For CaS (rock salt), we look for the pressure at which the minimum direct gap comes to 2.94 eV within 0.01 eV. All runs use PBEsol and are done in Quantum ESPRESSO. Runs can be done at 0, 1, 2 and 3 GPa, but not at any setting in between or beyond.

The first run, at 3 GPa, gives 2.91 eV.

Starting at one end of the range gave a value below what we want. From here the search can only go one way, so we try 1 GPa. The result is 2.97 eV.

A linear estimate from the last two runs points to about 2.0 GPa. We use 2 GPa, the nearest setting we can run, and obtain 2.94 eV.

That is close enough to the target of 2.94 eV, so the search ends after three runs.